# The mean nearest-neighbour distance of ZrN (rock salt) as a function of biaxial strain in the (001) plane: locating the target

We want the biaxial strain in the (001) plane at which the mean nearest-neighbour distance of ZrN (rock salt) comes to 2.2447 Å, give or take 0.0020 Å, and we are finding it with PBEsol in the unnamed code. Runs are only possible at 0, +1.2, +2.4 and +3.6 %.

Starting from 0 %, we get 2.2761 Å. A value that is too high from the very end of the range narrows things down to one side. Our next run therefore used +2.4 %, and it returned 2.2541 Å. Drawing a straight line through the last two results puts the target near +3.4 %. We ran the closest available setting, +3.6 %, and got 2.2450 Å. With that inside the tolerance, we can stop. The search used three runs altogether.